### Which biaxial strain in the (001) plane gives TlI (rock salt) the electronic permittivity we want

I ran PBE in VASP to find the biaxial strain in the (001) plane at which TlI (rock salt) reaches an electronic permittivity of 5.49. The tolerance was 0.01. I can only run it at -0.5, 0, +0.5 and +1 %.

Starting at +1 %, I got 5.39.
My first run sat at the very end of the available settings. Its value came out too low. So the search can only move in one direction. I ran 0 % next. The result is 5.51.
Since the target falls between 0 % and +1 %, I tried +0.5 %. That gives 5.45.
So there is no setting that works. 5.49 lies between what 0 % and +0.5 % give, and they are adjacent. Both results are outside the tolerance. Of the two, 0 % is closer at 5.51. A straight-line estimate gives about +0.17 % for the target.